Adjusting biaxial strain in the (001) plane in Cu2AgAu (Pmm2) until the volume per atom matches the target

Using EAM in LAMMPS, I vary the biaxial strain in the (001) plane until the volume per atom of Cu2AgAu (Pmm2) is 14.670 Å³ to within 0.010 Å³. The settings open to me are -1, -0.5, 0, +0.5 and +1 %, and nothing else.

First setting tried: 0 %. Result: 14.731 Å³. Result is too high. From physics, stretching a crystal usually gives it more volume. Next I ran -1 %, and it gave 14.620 Å³. By a straight line through the last two results, the target lies at about -0.55 %. I ran the nearest setting, -0.5 %, and got 14.675 Å³. Done. -0.5 % gives 14.675 Å³, close enough to 14.670 Å³.